It is to be determined at which strain along [010] under uniaxial stress the mean nearest-neighbour distance of In4SbAs2P (Amm2) reaches 2.660 Å, within 0.001 Å. This is answered by calculations with PBE in the unnamed plane-wave code. The available settings are limited to -1.6, -0.8, 0, +0.8 and +1.6 %, and no runs are possible at other values.

The search is started at 0 %, where 2.656 Å is found. The next setting is +0.8 %, since the value so far is too low and stretching a crystal usually moves its atoms apart. The run with +0.8 % returns 2.661 Å.

This is within the tolerance around the target of 2.660 Å, and the search is ended after two runs. If the results are interpolated, a value of exactly 2.660 Å corresponds to a setting of about +0.640 %.